HfPtS4 (P2/m): adjusting strain along [100] under uniaxial stress to reach a chosen density

Goal: find the strain along [100] under uniaxial stress at which the density of HfPtS4 (P2/m) reaches 7.12 g/cm³, within 0.01 g/cm³. We run PBE+D3(BJ) calculations in VASP. We can run the calculations only at -2, -1, 0, +1 and +2 %.

We begin with -1 %, which yields 7.09 g/cm³. So far the value is too low, and stretching a crystal usually lowers its density. This points to -2 % as the next setting. It gives 7.14 g/cm³. Between the neighbouring settings -2 % and -1 %, the result passes 7.12 g/cm³, but neither run lands within the tolerance. The closest setting is -2 % with 7.14 g/cm³. A linear estimate places the target at roughly -1.6 %.